## Search among crystals of three elements for a crystal with a set maximum zone-centre phonon frequency without LO shift

It is to be found which of 8 crystals of three elements reaches a maximum zone-centre phonon frequency without LO shift of 404.4 cm⁻¹ to within 10.0 cm⁻¹. For this, PET-OMat-S calculations in UPET are run on one candidate at a time. The table below lists the known mean atomic mass of each candidate.

| candidate | structure | mean atomic mass (u) |
|---|---|---|
| Ga6Si2B | P-62m | 53.92 |
| HfZnO3 | R-3 | 58.37 |
| Cd2TeS | P3m1 | 96.12 |
| CoNi6Pt | Fm-3m | 75.77 |
| Co3Ni2Ir | P-3m1 | 81.07 |
| Ti6PdPt | P4/mmm | 73.59 |
| MgGa2S4 | Cccm | 41.71 |
| SnSO | P4/nmm | 55.59 |

In choosing candidates, use is made of earlier results for crystals of three elements, in which a lower maximum zone-centre phonon frequency without LO shift was mostly found where the mean atomic mass was higher.

A first calculation was made for Ga6Si2B, giving 301.1 cm⁻¹. The value is too low. The search moves to a lower mean atomic mass. For MgGa2S4, with 41.71 u, the result is 400.6 cm⁻¹. With this result, the crystal sought is identified, and the search is stopped.